The goal is a mean nearest-neighbour distance of 2.3040 Å, within 0.0003 Å, for CaNiGeH (P4/nmm), and the setting we vary is the biaxial strain in the (100) plane. All runs use PBEsol in VASP. The settings open to us are -1, -0.5, 0, +0.5 and +1 %, and no runs are possible in between.

Starting from 0 %, the result is 2.3030 Å.
Our current value is too low. Physics points the way here: stretching a crystal usually moves its atoms apart. Following that, we moved to +1 % and obtained 2.3046 Å.
A straight line through the last two runs reaches the target at about +0.62 %. The nearest available setting is +0.5 %, and it gives 2.3039 Å.
The result is within the tolerance, which completes the search after three runs.